The search is among 11 crystals of space group Amm2 that contain phosphorus. The target is a minimum optical phonon frequency of 69.29 cm⁻¹, within 4.00 cm⁻¹. Calculations are made singly, with PET-OMat-S in UPET.

The bulk modulus of each candidate is known from earlier calculations. The values are listed below.

```
candidate   bulk modulus (GPa)
Al4As3P                     71
In4SbAs2P                   46
Al4PN3                     140
TaWMo2P4                   208
TaNb4P5                    188
Al8As5P3                    72
Sr4In2PN                    29
AlB3P4                     123
TaCr2WP4                   198
Hf3CoNi2P3                 179
TaNb2P3                    191
```

It has been found for crystals of space group Amm2 that contain phosphorus that, where the bulk modulus is higher, the minimum optical phonon frequency is mostly higher as well. This guides the search.

The first candidate is In4SbAs2P. Its minimum optical phonon frequency comes out as 31.02 cm⁻¹. The value is too low. The next candidate, AlB3P4, has a higher bulk modulus (123 GPa). For it, 123.45 cm⁻¹ is obtained. The target is placed at a bulk modulus of about 78 GPa by a straight line. The nearest candidate left is Al8As5P3, with 72 GPa. It gives 75.98 cm⁻¹. From a straight line through the last two results, about 65 GPa is expected for the bulk modulus. Al4As3P is nearest among those left, with 71 GPa. It gives 71.22 cm⁻¹. This crystal is accordingly the one looked for, and no further crystals are examined.